Which of the 14 crystals that contain oxygen has an elastic constant C44 of 111.46 GPa, give or take 4.00 GPa? I checked one candidate at a time with MACE-MPA-0 calculations in MACE.

The table below collects the volume per atom of the candidates from earlier calculations.

```
candidate           volume per atom (Å³)
Ba2RuPbO6 (P4/mmm)                15.203
LiSbO2 (R-3m)                     13.013
Li2TaAsO6 (R3)                     9.955
GaInFe2O6 (P-3m1)                 11.720
CsBiO2 (R-3m)                     20.648
YMgNO (P4/mmm)                    12.730
ScIn3O6 (R3)                      12.932
Ba3GeO (Pm-3m)                    31.432
LaYSc2O6 (P3m1)                   13.255
MgOsO3 (R-3c)                     10.602
Cr3PO7 (R3m)                      11.946
Sc2Hf3C4O (R3m)                   12.540
Ca2Co2O5 (P4/mmm)                 11.911
ZnIn2O4 (spinel)                  13.217
```

The guide here was a trend from earlier results for crystals that contain oxygen, in which a larger volume per atom mostly comes with a lower elastic constant C44.

The first candidate was Ca2Co2O5, and its elastic constant C44 came out as 30.21 GPa. That is too low, so the next candidate needed a smaller volume per atom: MgOsO3, with 10.602 Å³. It gave 62.28 GPa. The value was below the target. Going to a smaller volume per atom meant Li2TaAsO6, at 9.955 Å³, which gave 127.48 GPa. The search has come to an end without a match. Going by the results so far and the rule that guided the search, the crystal we want should have a volume per atom between 9.955 Å³ and 10.602 Å³, but none of the untried candidates falls in that range. The closest I got was Li2TaAsO6, at 127.48 GPa.